For AlCuPt (I4mm), the question was at which pressure its density would equal 11.85 g/cm³, within 0.03 g/cm³. It was answered with PET-OMat-S calculations run in UPET 0.3.1. The calculations could be set up only at the following settings: 0, 3, 6 and 9 GPa.

A first run was made at 0 GPa, giving 11.44 g/cm³. The last value was too low. The next setting, 3 GPa, was taken from the side indicated by the fact that pressure raises the density, and the run gave 11.65 g/cm³.

From the last two runs, a linear estimate placed the target near 5.9 GPa. The closest setting that could be used was 6 GPa, where the value was 11.84 g/cm³. Since this lay within the tolerance, the search was complete.